Crystals that contain copper: selection by mean nearest-neighbour distance

One of 10 crystals that contain copper is to be found whose mean nearest-neighbour distance is 2.1655 Å, to within 0.0200 Å. PET-OMat-S calculations in UPET treat one candidate at a time.

The table lists the known mean atomic mass of each candidate.

| candidate | structure | mean atomic mass (u) |
|---|---|---|
| Al4CuPt | I422 | 61.1 |
| LiCu2P2 | I4/mmm | 39.2 |
| KCrCuN2 | P-4m2 | 36.5 |
| In3Ni6Cu2Ag | P-6m2 | 77.6 |
| Mn6CuPt5 | Pmmm | 114.0 |
| ZnCdCu4Pb2Te8 | Amm2 | 116.7 |
| Ni3Cu3Sb2 | Pmm2 | 76.3 |
| Cs6CuAgO2 | P-6m2 | 100.1 |
| CsRb3CuIrC4 | P3m1 | 69.3 |
| Al2Cu | P4/mmm | 39.2 |

Earlier results for crystals that contain copper show that those with a higher mean atomic mass mostly have a larger mean nearest-neighbour distance. This guides the choice.

First candidate: ZnCdCu4Pb2Te8, with 2.6612 Å. The result is above the target. A lower mean atomic mass is needed, so Al4CuPt (61.1 u) comes next and gives 2.5983 Å. Since the value is too high, the next candidate has a lower mean atomic mass: KCrCuN2, with 36.5 u. Result: 2.1528 Å. This is the crystal sought, and the search stops here after three runs.